**Setting the density of Sc2GeTe2Se2 (I-4m2) by adjusting the biaxial strain in the (001) plane**

At what biaxial strain in the (001) plane does Sc2GeTe2Se2 (I-4m2) get a density of 5.26 g/cm³, within 0.01 g/cm³? Calculations with PBEsol in VASP answer that. Settings other than -0.75, 0, +0.75 and +1.5 % could not be run, so only those values are covered.

First try: 0 %, which gives 5.34 g/cm³.
Given that stretching a crystal usually lowers its density and that the result is too high, +1.5 % is next. That run returned 5.19 g/cm³.
Linearly, the last two runs point to about +0.80 %. I used +0.75 %, the nearest setting, and got 5.26 g/cm³.
That matches 5.26 g/cm³ within tolerance, so the search is done.